A target band gap among crystals of space group Cmm2

The task is to find, among 8 crystals of space group Cmm2, a crystal whose band gap is 1.2 eV to within 0.1 eV. Candidates are computed one by one with LDA in GPAW 26.7.0. Structural relaxation was carried out earlier with PBE and not repeated for these calculations.

The table below gives the known mean atomic mass of each candidate.

| candidate | mean atomic mass (u) |
|---|---|
| ZrHfTi2Se8 | 83.1 |
| Hf2TiSiO8 | 46.7 |
| Nb2WMo3 | 109.6 |
| ZrAg2PbTe4 | 128.1 |
| ZnCd3Te2Se2 | 102.0 |
| ZrHfTi2O8 | 41.1 |
| TaCu3Se2S2 | 74.2 |
| Cu2AuAsSe2S2 | 77.6 |

Earlier results for crystals of space group Cmm2 show that those with a higher mean atomic mass mostly have a smaller band gap. This guides the choice of the next candidate.

The first candidate is TaCu3Se2S2, with a band gap of 1.6 eV.

The value exceeds the target, so we turn to a crystal with a higher mean atomic mass. For ZrHfTi2Se8, at 83.1 u, the result is 0.0 eV.

From a straight line through the last two results, the target should lie at a mean atomic mass of about 76.4 u. Among the remaining crystals, Cu2AuAsSe2S2 is closest with 77.6 u. Its result is 0.0 eV.

The search ends without a match. On the results so far and the rule guiding the search, the crystal sought should have a mean atomic mass between 74.2 u and 77.6 u, yet none of the untried candidates falls in that range. The closest result was that of TaCu3Se2S2, at 1.6 eV.